For LiYS2O8 (Amm2), we want to find the pressure at which the band gap comes to 5.167 eV, within 0.020 eV. We answer this with calculations using LDA in SIESTA 5.4.2. The settings available to us are limited to 0, 5, 10 and 15 GPa, so the search has to stay within these values.

The search starts at 0 GPa, where the result is 4.814 eV.

A value that is too low at an extreme setting narrows the search a good deal: only the settings on one side are left. Following this, we move on to 10 GPa. The calculation gives 5.087 eV.

A linear estimate from the last two runs puts the target at about 12.9 GPa. The nearest setting we can use is 15 GPa, which gives 5.166 eV.

This is close enough to the target of 5.167 eV, so the search ends after three runs.